## Finding the biaxial strain in the (001) plane that gives Ti3Al2Cu (P2/m) the wanted density

For Ti3Al2Cu (P2/m), we search for the biaxial strain in the (001) plane that gives a density of 4.51 g/cm³, within 0.01 g/cm³. Each run uses PBE in VASP 6.6.1. Only -1, 0, +1 and +2 % are available as settings for the runs.

We begin with 0 %, which gives 4.63 g/cm³.

So far the result is too high. We know that stretching a crystal usually lowers its density, so the next run uses +2 % and gives 4.51 g/cm³.

That is close enough to the target of 4.51 g/cm³, and the search ends.